**Finding the biaxial strain in the (001) plane that gives Cs2YAgCl6 (Fm-3m) a chosen density**

Goal: a density of 3.72 g/cm³ for Cs2YAgCl6 (Fm-3m), within 0.01 g/cm³, by choosing the biaxial strain in the (001) plane. Method: PBEsol, run in VASP. Runs are available only at -2, -1, 0, +1 and +2 %.

First run: at 0 %, the result is 3.80 g/cm³. So far the value is too high. We know that stretching a crystal usually lowers its density. The search therefore moves to +1 %. The result is 3.76 g/cm³.

A straight line through the last two runs reaches the target at about +2.0 %. The nearest available setting is +2 %. It gives 3.72 g/cm³. This falls within the tolerance. No further runs are needed.